Tuning Ag (fcc) to a chosen lattice parameter a by varying the pressure

This search asks which pressure gives Ag (fcc) a lattice parameter a of 3.938 Å, within 0.008 Å. The calculations are done with PBE+D3(BJ) in VASP 6.6.1. Runs can be done at 0, 5, 10, 15 and 20 GPa, but not at any setting in between or beyond.

A first calculation at 0 GPa yields 4.071 Å. Physics helps here: pressure usually shortens the lattice parameters. As the current value is too high, we move to 5 GPa. The result is 4.017 Å. From a straight line through the two latest results, the target should be reached at about 12.3 GPa. Running at 10 GPa, the nearest option, gives 3.973 Å. A straight line through the last two runs reaches the target at about 14.0 GPa. The nearest available setting is 15 GPa, which gives 3.936 Å. That is close enough to the target of 3.938 Å, so the search ends after four runs.